The question considered is which strain along [11-20] under uniaxial stress brings the Fermi velocity of MoP (WC type) to 6.41 ×10⁵ m/s, with a tolerance of 0.01 ×10⁵ m/s. It is answered by PBEsol calculations in VASP. Calculations are available only at the following settings: -1.5, -1, -0.5 and 0 %.

The search begins at 0 %, where the result is 6.32 ×10⁵ m/s. A value that is too low at the outermost setting leaves only one direction open. This was the outcome of the first run, and the search continued with −1 %, which gave 6.41 ×10⁵ m/s. With this result the target of 6.41 ×10⁵ m/s is met within the tolerance, and the search ends.